The question here is at which strain along [11-20] under uniaxial stress the density of Zn2SeS (P3m1) reaches 4.825 g/cm³, within 0.004 g/cm³. I answered it with r2SCAN+D3(BJ)-ATM calculations in the unnamed code. The set of possible settings is -2, -1, 0, +1 and +2 %, and no others can be run.

The first calculation is at +1 %. The result is 4.784 g/cm³. So far the result is too low. Since stretching a crystal usually lowers its density, the next setting should be 0 %. The run with 0 % gives 4.804 g/cm³. The last two runs define a straight line. This line reaches the target at roughly −1.0 %. The run at the nearest setting, −1 %, gives 4.824 g/cm³. The result matches 4.825 g/cm³ within the tolerance. So the search stops after three runs.

The next table summarizes the runs. Each row is one run, in the order it was made.

```
strain (%)	density (g/cm³)
1	4.784
0	4.804
-1	4.824
```